Which of 10 crystals of space group P4/mbm has a shear modulus of 121.08 GPa, within 1.00 GPa? The shear modulus is calculated with PBEsol in Quantum ESPRESSO, one candidate at a time.

For each candidate, the mean nearest-neighbour distance comes from earlier calculations. They are listed below.

```
candidate  mean nearest-neighbour distance (Å)
LaB2C2                                  1.7874
Zr2WSi2                                 2.5476
BaSe3                                   2.8345
SrZrO3                                  2.1875
LiTaO3                                  2.0498
YB2C2                                   1.7457
ScB2C2                                  1.7047
LiNbO3                                  2.0468
Zr2NbSi2                                2.5770
Zr2TaSi2                                2.5753
```

In earlier results for crystals of space group P4/mbm, those with a larger mean nearest-neighbour distance mostly had a lower shear modulus. This rule shapes which candidate comes next.

We start with LiTaO3. The calculation gives 106.92 GPa.

The result falls short. We turn to a crystal with a smaller mean nearest-neighbour distance: LaB2C2, at 1.7874 Å. Its result is 121.96 GPa.

This crystal matches 121.08 GPa closely enough. The search is over.